The aim of this numerical experiment is to find, among 10 crystals of space group Pmmm that contain oxygen, one whose minimum direct gap is 2.04 eV within 0.08 eV. The minimum direct gap is calculated with PBEsol in Quantum ESPRESSO, one candidate at a time.

For each candidate, the formation energy is already known from previous calculations, as the table shows.

```
candidate,formation energy (eV/atom)
SiGeO4,-2.241
BaCaZrHfO6,-3.348
Hf3GeO8,-2.917
BaSrHfTiO6,-3.329
BaMgZrHfO6,-3.031
HfTiO4,-3.308
Hf3SnO8,-3.048
HfSiO4,-2.923
TiSi2SnO8,-2.455
BaSrZrHfO6,-3.416
```

For crystals of space group Pmmm that contain oxygen, earlier results indicate that a higher formation energy mostly comes with a smaller minimum direct gap, so the next candidate is picked accordingly. The calculation for Hf3GeO8, the first candidate, yields 1.10 eV. This is too low, so the next candidate should have a lower formation energy. We choose BaSrZrHfO6, whose formation energy is −3.416 eV/atom, and obtain 3.48 eV. By a straight line through the last two results, the target lies near a formation energy of −3.114 eV/atom. Hf3SnO8 comes closest among the rest (−3.048 eV/atom) and gives 2.00 eV. This crystal thus meets the target within the tolerance, which concludes the search after three runs.